PbSe (rock salt): choice of pressure for a target Debye temperature

This entry looks for the pressure at which PbSe (rock salt) has a Debye temperature of 210.8 K, within 0.9 K. The runs use PBEsol in VASP. The choice of setting is limited to 0, 2, 4, 6 and 8 GPa.

The search starts at 0 GPa. The result there is 206.5 K.

The first run sat at the edge of the available settings. It came out too low. Settings on only one side are left to try. The run with 2 GPa gives 210.9 K.

That meets the target. The answer is 2 GPa, with 210.9 K.